# Finding the share of Sb replaced by As that gives GaIn4Sb5 (Imm2) a chosen longitudinal speed of sound

For GaIn4Sb5 (Imm2), I searched for the share of Sb replaced by As that gives a longitudinal speed of sound of 3.982 km/s within 0.020 km/s, using calculations with MACE-MPA-0+D3(BJ) in MACE 0.3.16. The settings available to me were 40, 60, 80 and 100 %, and no others.

I began with a run at 40 %, which gave 3.634 km/s. Since I had started at one end of the range and the result was too low, I could only move in one direction. I chose 60 % next, and it gave 3.740 km/s. That step was in the right direction, though not large enough, so I kept going to 80 %. There I got 3.905 km/s. To go further in the same direction, I ran 100 % next and obtained 4.026 km/s. Neither 80 % nor 100 % gives a result within the tolerance of the target, although the target of 3.982 km/s lies between their results and the two settings are neighbours. The best I could get was 4.026 km/s with 100 %. A straight line between the two results reaches the target at roughly 93 %.